The aim is to find the strain along [100] under uniaxial stress at which the density of HfCo5NiGe6 (Cmm2) reaches 9.64 g/cm³, within 0.01 g/cm³. Calculations with PBEsol in VASP 6.6.1 answer this. Calculations could be carried out at 0, +0.75, +1.5 and +2.25 % and at no other settings.

Run one is at 0 %, with a result of 9.69 g/cm³.

The result so far is too high. It is known that stretching a crystal usually lowers its density. The next run therefore uses +0.75 %. It gives 9.65 g/cm³.

The result is within the tolerance. No further runs are needed.